The task is to find the biaxial strain in the (0001) plane that brings the strain normal to the plane of Al2SbP (R3m) to -0.253 %, within 0.050 %, with PBE calculations in VASP 6.6.1. Runs could be performed at -1, -0.5, +0.5 and +1 % and at no other settings.

The first run, at -1 %, gives 0.499 %. It is known that a crystal that is stretched in a plane usually gets thinner across it. As the current value is too high, the next run uses +0.5 % and gives -0.244 %. This lies within the tolerance, and the search ends after two runs.